## Finding the right biaxial strain in the (0001) plane for a target mean nearest-neighbour distance in Si6SnC7 (R3m)

At which biaxial strain in the (0001) plane does the mean nearest-neighbour distance of Si6SnC7 (R3m) come to 1.904 Å, within 0.001 Å? I tried to answer this with PBEsol calculations in VASP 6.6.1. The settings available to me were limited to 0, +1, +2 and +3 %.

I began with 0 %, which gives 1.895 Å. So far the value was too low. It is well established that stretching a crystal usually moves its atoms apart, so the next setting to try was +2 %, and it gave 1.902 Å. A straight line through the last two runs reaches the target at about +2.6 %. The nearest setting available is +3 %, and it gives 1.904 Å. That is close enough to the target of 1.904 Å, so the search ends after three runs.

I have gathered all of these runs in the table that follows, listed in the order I ran them.

```
strain (%)  mean nearest-neighbour distance (Å)
0                                         1.895
2                                         1.902
3                                         1.904
```